This memo tracks a search on Cd3Te2Se (P3m1). The pressure is varied until the band gap is 0.327 eV within 0.007 eV. All runs use PBEsol+D3(BJ) in GPAW 26.7.0. Results can be obtained only for 0, 1.5, 3, 4.5 and 6 GPa.

Run 1 at 0 GPa gives 0.307 eV. Too low on the first run, which used an end setting. The remaining settings all lie on one side. Next: 3 GPa. Result: 0.368 eV. By a straight line through the last two results, the target lies at about 1.0 GPa. Closest setting: 1.5 GPa. It gives 0.341 eV. No available setting hits the target. 0.327 eV lies between the results of the adjacent settings 0 GPa and 1.5 GPa, and both are outside the tolerance. The nearer one is 1.5 GPa, at 0.341 eV. A linear estimate places the target at about 0.9 GPa.